### Control of minimum direct gap in ZrTiPb2O6 (R3m) by biaxial strain in the (0001) plane

At what biaxial strain in the (0001) plane does the minimum direct gap of ZrTiPb2O6 (R3m) reach 2.736 eV, within 0.005 eV? Calculations with PBEsol in GPAW 26.7.0 are used to answer this. The geometries were taken from an earlier relaxation with r2SCAN. The available settings are limited to -1, -0.5, 0, +0.5 and +1 %.

A first calculation at 0 % gives 2.722 eV. This falls short of the target. A second run at −1 % is needed to find the direction, and it gives 2.772 eV. From a linear estimate through the last two points, the target lies at about −0.28 %. The run at the nearest available setting, −0.5 %, gives 2.748 eV. Between the adjacent settings −0.5 % and 0 % the result crosses 2.736 eV, but neither run is within the tolerance. Of the two, −0.5 % comes closest with 2.748 eV. Interpolating linearly, the target would be reached near −0.27 %.